For ZrZnN2 (P3m1), the share of Zr replaced by Ti is sought at which the lattice parameter a equals 3.146 Å to within 0.010 Å. The calculations use r2SCAN in the unnamed code. The available settings are limited to 0, 33.3, 66.7 and 100 %, and no runs can be made at other values.

The first run, at 33.3 %, gives 3.215 Å. This is too high. One run does not show which direction to take, so a second run is made at 66.7 %. It gives 3.142 Å. This is within the tolerance, and the search ends here.